The task is to find, among 11 films that contain hafnium, a crystal whose minimum direct gap is 2.4 eV to within 0.1 eV. Candidates are computed one by one with PBEsol in the unnamed plane-wave code. For reference, the table below lists the mean nearest-neighbour distance of every candidate, taken from earlier calculations.

| candidate | crystal structure | film | mean nearest-neighbour distance (Å) |
|---|---|---|---|
| HfGeO4(001) | I4_1/a | 10.5 Å | 1.8337 |
| BaHfAs2(11-20) | R-3m | 8.0 Å | 2.7475 |
| Sr2HfSiO6(110) | Fm-3m | 5.5 Å | 1.9170 |
| HfSnO4(100) | Cmmm | 6.8 Å | 1.9994 |
| HfO2(100) | – | 7 Å, O at the surface | 2.0050 |
| Hf2SO3(001) | – | 10 Å, S at the surface | 2.1368 |
| ZrHf3O8(100) | Cmmm | 6.8 Å | 1.9851 |
| KLaHf2O6(100) | I-42m | 5.7 Å | 2.0923 |
| Hf2SeO3(001) | – | 10 Å, Se at the surface | 2.1816 |
| Y2Hf2O7(010) | C2/m | 14.1 Å | 2.0032 |
| HfCu2Se3(110) | C2/m | 11.2 Å | 2.3899 |

For films that contain hafnium, previous results suggest that the minimum direct gap is mostly smaller where the mean nearest-neighbour distance is larger. The choice is guided by this.

1. The first candidate is KLaHf2O6(100), with a minimum direct gap of 3.9 eV.
2. To bring the value down, we pick HfCu2Se3(110), whose mean nearest-neighbour distance of 2.3899 Å is larger. This yields 0.8 eV.
3. A straight line through the last two results puts the target at a mean nearest-neighbour distance of about 2.2363 Å. Of the candidates left, Hf2SeO3(001) comes nearest (2.1816 Å), and it gives 2.4 eV.

This result is within the tolerance of the target value, so the search stops, having needed three runs.